# Mean nearest-neighbour distance of Cd2HgSeS2 (P3m1) as a function of biaxial strain in the (0001) plane

At which biaxial strain in the (0001) plane does Cd2HgSeS2 (P3m1) reach a mean nearest-neighbour distance of 2.5413 Å, within 0.0009 Å? This is determined by calculations with PET-OMAD-S in UPET. Runs exist for -0.8, 0, +0.8 and +1.6 % only. Other settings are not covered.

At 0 %, the first calculation yields 2.5484 Å.

Value so far: too high. Physically, stretching a crystal usually moves its atoms apart. The search therefore moves to -0.8 %, with the result 2.5417 Å.

This is within the tolerance, and the search ends.